To establish the biaxial strain in the plane normal to [001] that gives AlHO2 (Pnnm) a volume per atom of 6.99 Å³ (tolerance 0.02 Å³), a series of PBEsol calculations was performed with the unnamed code. Runs are available at -2.07, 0, +0.6 and +2.21 % and at no other settings.

The search started at -2.07 %, where the value obtained was 6.72 Å³. It is known that stretching a crystal usually gives it more volume. With the current value too low, the search moved to +0.6 %, where the result was 7.00 Å³. The result is within the tolerance, and no further runs were needed. In total the search took two runs.